This experiment searches 14 crystals of space group Pm for a shear modulus of 60.4 GPa, with a tolerance of 2.0 GPa. The shear modulus of each candidate is obtained separately with PET-OMat-S in UPET 0.3.1. For each candidate, the formation energy is already available from previous calculations, as follows.

```
candidate       formation energy (eV/atom)
Al2GaIn                              0.116
MnFe9PdPt                            0.035
Pd4Ir4Si7Ge                         -0.612
HfNi3Si3Ge                          -0.392
Al3Ga2In3As6P2                      -0.353
Zr3TiAl3Si                          -0.449
AlGaPN                              -0.460
AlGa2As3                            -0.380
Al6Ni4CuPt                          -0.635
Ti4NiPt3Si8                         -0.500
AlInAsP                             -0.377
Si4GePbN8                           -0.506
Ni5Pt2IrSi8                         -0.549
Zr3TiZnAl3                          -0.374
```

The choice is guided by earlier results for crystals of space group Pm: in most of them, a higher formation energy is accompanied by a lower shear modulus. MnFe9PdPt is calculated first, giving a shear modulus of 55.4 GPa. Below target. Next: Al3Ga2In3As6P2, lower formation energy (-0.353 eV/atom). Result: 34.4 GPa. Deviation from the rule for Al3Ga2In3As6P2: result further from target. The formation energy is not all that counts. Search continued. Since the value lies below the target, Al6Ni4CuPt is chosen for its lower formation energy of -0.635 eV/atom. Its result is 59.7 GPa. This is the crystal that was sought, and the search ends.